Picking a crystal by formation energy among crystals of space group R-3m

The question is which of 15 crystals of space group R-3m has a formation energy of -0.4530 eV/atom, within 0.1000 eV/atom. I calculated the formation energy with PBEsol in VASP, one candidate at a time.

Here are the candidates with their known mean atomic mass:

```
candidate   mean atomic mass (u)
TaW2B6                     68.17
BaNa6Sb                    49.63
VGaS2                      46.20
Zr2V2C3N                   41.80
K2Na3F5                    24.22
Mg6As3P                    40.16
HfTa2Nb2N5                 79.62
Li3PdRu3O8                 37.23
Ga2TeS                     74.78
NiAuS2                     79.95
Sn2TeS                     99.27
Zr2HfNbO8                  48.49
Fe2NiCu                    58.48
ScGaP2                     44.16
BaInAg2                   116.97
```

The earlier results for crystals of space group R-3m point to a trend: a higher mean atomic mass mostly goes along with a higher formation energy. That's what guides the choice here.

First up: Ga2TeS, with a formation energy of -0.2790 eV/atom. Too high. Moving to a lower mean atomic mass, the next candidate is TaW2B6 (68.17 u), which gives -0.3333 eV/atom. The linear estimate from the last two results is a mean atomic mass of about 53.60 u. BaNa6Sb comes closest among those left, with 49.63 u, and gives -0.1131 eV/atom. BaNa6Sb went in the opposite direction to what the mean atomic mass suggested, so the mean atomic mass is only a rough guide. Since the result is above the target, I picked a crystal with a lower mean atomic mass, Mg6As3P with 40.16 u, and got -0.4479 eV/atom. This one meets the target of -0.4530 eV/atom, so the search ends here after four runs.